# A worked example: biaxial strain in the (001) plane and the density of InTe2 (P-3m1)

Here we search for one setting. What biaxial strain in the (001) plane brings the density of InTe2 (P-3m1) to 6.549 g/cm³? We accept any result within 0.010 g/cm³. The runs use SIESTA 5.4.2 with PW91. Keep in mind that we cannot pick any setting we like. Runs exist for -2, -1, 0, +1 and +2 % and nothing else.

We start at 0 %. The result is 6.496 g/cm³. We are too low at the moment. Recall that stretching a crystal usually lowers its density. This points us to -1 %, which gives 6.551 g/cm³. This is close enough to the target of 6.549 g/cm³. We stop here.